Which of 13 indium-doped crystals has a substitution energy of 5.00 eV, within 0.20 eV? We calculate the substitution energy for one candidate at a time, with PBEsol in the unnamed plane-wave code.

For each candidate, earlier calculations provide the distance to the site's neighbours. The following table collects them.

| candidate | crystal structure | defect | mean distance to neighbours (Å) |
|---|---|---|---|
| Zr3SiGe2N8 | Imm2 | In-doped, cell of 28 atoms | 2.2448 |
| BaSn3S4 | Pm | In-doped, cell of 32 atoms | 2.6150 |
| Zn2SiO4 | I-42d | In-doped, cell of 42 atoms | 2.1244 |
| Ta5Si3 | I4/mcm | In-doped, cell of 32 atoms | 2.8416 |
| Ge2Sn3 | Cm | In-doped, cell of 30 atoms | 3.1023 |
| Ag | fcc | In-doped, cell of 27 atoms | 2.8935 |
| Al | I4/mmm | In-doped, cell of 36 atoms | 2.9213 |
| MgSiO3 | R-3 | In-doped, cell of 40 atoms | 2.0962 |
| NbN | NiAs type | In-doped, cell of 36 atoms | 2.3058 |
| NiSi2 | fluorite | In-doped, cell of 48 atoms | 2.6232 |
| FeCo | CsCl type | In-doped, cell of 32 atoms | 2.5534 |
| ZrN | rock salt | In-doped, cell of 32 atoms | 2.2835 |
| CoSi2 | fluorite | In-doped, cell of 48 atoms | 2.6162 |

Earlier results for indium-doped crystals show a pattern. Those with a larger distance to the site's neighbours mostly have a lower substitution energy. We use this to choose the next candidate.

1. We start with In-doped Ta5Si3. The result is 2.05 eV.
2. This lies below the target. So we move to a smaller distance to the site's neighbours. In-doped FeCo has 2.5534 Å and gives 0.64 eV.
3. The result for In-doped FeCo moved away from the target, against the rule of thumb. So the distance to the site's neighbours is not all that counts. We continue the search. To bring the value up toward the target, we pick a crystal with a smaller distance to the site's neighbours, namely In-doped MgSiO3 with 2.0962 Å. It yields 6.80 eV.
4. The straight line through the last two results reaches the target at a distance to the site's neighbours of about 2.2298 Å, and In-doped Zr3SiGe2N8 (2.2448 Å) is closest among those left. It gives 5.27 eV.
5. Linear estimate puts the distance to the site's neighbours at about 2.2710 Å, so In-doped ZrN (2.2835 Å) is next. It gives 5.27 eV.
6. The result is too high. A crystal with a larger distance to the site's neighbours should help. We choose In-doped NbN, at 2.3058 Å, and get 4.88 eV.

That is close enough. In-doped NbN gives 4.88 eV, which matches the target of 5.00 eV.